At which pressure does the volume per atom of La2ScRuO6 (P4/mmm) come to 12.64 Å³, to within 0.02 Å³? Calculations with MACE-MPA-0 in MACE are used to find out. Calculations are available only at the following settings: 0, 1.5, 3 and 6 GPa.

Run 1 at 0 GPa gives 13.05 Å³. Given that the present value is too high and that pressure lowers the volume per atom, the appropriate next setting is 3 GPa. It gives 12.84 Å³. The linear estimate is 5.9 GPa. The next run is therefore at 6 GPa, and it gives 12.64 Å³. The result is within the tolerance, so no further runs are needed. Total: three runs.